At which biaxial strain in the (100) plane does the band gap of TiO2 (C2/m) reach 2.839 eV, within 0.010 eV? This is determined by calculations with PBEsol in VASP. No settings other than -0.75, 0, +0.75 and +1.5 % were considered in the calculations.

The value obtained in the first run, at 0 %, is 2.773 eV. The result lies below the target. To find the direction, a second run is performed at +1.5 %, which yields 2.645 eV. By a linear estimate from the last two runs, the target lies at about −0.77 %. The run is made at the nearest available setting, −0.75 %, and gives 2.839 eV. This value lies within the tolerance, so the search was concluded after three runs.